The target is a minimum direct gap of 1.22 eV for HfSn3SeS7 (P3m1), with a tolerance of 0.01 eV. We vary the pressure and compute each setting with PBE+D3(BJ) in GPAW. We restrict the calculations to the settings 0, 1.5, 3, 4.5 and 6 GPa, since the setup admits no others.

We begin with a run at 4.5 GPa. It gives 1.03 eV. This is too low, and one run does not show which way to go, so we make a second run at 6 GPa. It gives 0.97 eV. Drawing a straight line through the last two results, we expect the target at about −0.2 GPa. The run at 0 GPa, the nearest setting, yields 1.22 eV. With this result inside the tolerance around the target of 1.22 eV, the search concludes after three runs.

The following table records each run in the sequence in which it takes place.

```
pressure (GPa)	minimum direct gap (eV)
4.5	1.03
6	0.97
0	1.22
```